**Selecting a candidate by density of states near the Fermi level from crystals that contain cobalt**

Target: a density of states near the Fermi level of 0.824 states/eV per atom, within 0.030 states/eV per atom, among 13 crystals that contain cobalt. Each candidate is calculated in turn with PBE in CP2K. Before these calculations, all structures were relaxed using PBEsol. Known values of mean atomic mass for all candidates are given in the following table.

```
candidate,mean atomic mass (u)
MnCoNi2B2 (Cm),42.15
FeCoPt (P3m1),103.29
MnFe6Co (Pmm2),56.12
Co5Si3Ge2 (P4/mmm),52.42
CoRh (R-3m),80.92
Co2RuSi6 (P-3m1),43.05
CoRu7 (Im-3m),95.80
NbAlCoNi (Pmmm),59.38
Fe2CoNiB4 (Pm),34.07
CaZrCo4Si4 (C2/m),47.94
La2TiCoS6 (Fm-3m),57.70
Al4CoPt3 (R3),94.01
YCo2Ge2 (I4/mmm),70.41
```

Among crystals that contain cobalt, a higher mean atomic mass has mostly gone with a higher density of states near the Fermi level in earlier results, and the search uses this as a guide. A first calculation for CoRu7 returns 2.200 states/eV per atom. That is too high, so a crystal with a lower mean atomic mass is next: Fe2CoNiB4, with a mean atomic mass of 34.07 u. It gives 0.465 states/eV per atom. From the last two results, a linear estimate calls for a mean atomic mass of roughly 46.84 u. Next is CaZrCo4Si4, with 47.94 u, returning 0.531 states/eV per atom. That is too low, so a crystal with a higher mean atomic mass is next: YCo2Ge2, with a mean atomic mass of 70.41 u. It gives 0.595 states/eV per atom. With the result too low, the search moves to CoRh, whose mean atomic mass is 80.92 u, a higher value. It yields 1.208 states/eV per atom. Search status: closed without a match. Based on the results so far and the rule guiding the search, the wanted crystal should have a mean atomic mass between 70.41 u and 80.92 u. None of the untried candidates falls in that range. The closest result was that of YCo2Ge2, at 0.595 states/eV per atom.